Screening crystals with the wurtzite structure by effective hole mass

The question is which of 11 crystals with the wurtzite structure has an effective hole mass of 0.23 mₑ, within 0.04 mₑ. The effective hole mass is calculated with r2SCAN in GPAW 26.7.0, one candidate at a time. For reference, the table gives the minimum direct gap of all candidates. The numbers are from earlier calculations.

| candidate | minimum direct gap (eV) |
|---|---|
| CdS | 1.6 |
| GaSb | 0.5 |
| SiSn | 0.5 |
| LiBr | 5.6 |
| SiC | 4.5 |
| BN | 9.0 |
| ZnTe | 1.9 |
| MgTe | 3.2 |
| CdTe | 1.2 |
| BeO | 8.3 |
| CdSe | 1.1 |

The choice of candidate relies on earlier results for crystals with the wurtzite structure. In those results, the effective hole mass is mostly larger where the minimum direct gap is larger.

First, SiSn is calculated. It gives 0.13 mₑ.

The last result is too low. A larger minimum direct gap should help, so CdTe (1.2 eV) is calculated. It gives 0.25 mₑ.

The result is within the tolerance of the target. This crystal is the answer, found after two runs.